To establish the pressure that gives Al2HgTe4 (I-4) a mean nearest-neighbour distance of 2.596 Å (tolerance 0.002 Å), a series of LDA calculations was performed with SIESTA. Runs are available at 0, 1, 2 and 4 GPa and at no other settings.

We began at 0 GPa, which yielded 2.641 Å. The value obtained so far was too high. Since pressure usually brings the atoms closer together, the next run used 2 GPa, which gave 2.618 Å. A straight line through the last two points reaches the target at about 3.9 GPa. The nearest available setting is 4 GPa, which gave 2.597 Å. The result is within the tolerance, and no further runs were needed. In total the search took three runs.